### Adjusting pressure to reach a set density in Sr2ZnWO6 (Fm-3m)

The question was which pressure gave Sr2ZnWO6 (Fm-3m) a density of 6.952 g/cm³, within 0.020 g/cm³. It was answered with calculations using r2SCAN+rVV10 in VASP. The set of settings at which runs could be made was restricted to 0, 2, 4 and 8 GPa.

A first calculation was made at 0 GPa. The result was 6.905 g/cm³. Because pressure raises the density, a result that was too low indicated which side to search next. The workflow ran 4 GPa and obtained 7.074 g/cm³. From the last two runs, a linear estimate placed the target near 1.1 GPa. The nearest available setting, 2 GPa, gave 6.992 g/cm³. The workflow stopped without success. Neither 0 GPa nor 2 GPa, adjacent among the available settings, gave a result within the tolerance, although the target of 6.952 g/cm³ lay between them. 2 GPa was the closer, giving 6.992 g/cm³. A linear estimate put the matching setting at about 1.1 GPa.